### Required biaxial strain in the (001) plane for a given minimum direct gap of Si2CN4 (Aea2)

I want to know at what biaxial strain in the (001) plane the minimum direct gap of Si2CN4 (Aea2) comes to 4.254 eV, within 0.008 eV, and I determine this from WC calculations run in SIESTA 5.4.2. All structures used here had already been relaxed with PBEsol. For this check, calculations are possible at -2.4, -1.2, 0, +1.2 and +2.4 % only, and I cannot add intermediate settings.

Starting point: +1.2 %, with a result of 4.220 eV. This is below the target, but one run alone does not show the trend. The second run, at -1.2 %, gives 4.249 eV. This value is acceptable, and I stopped the search.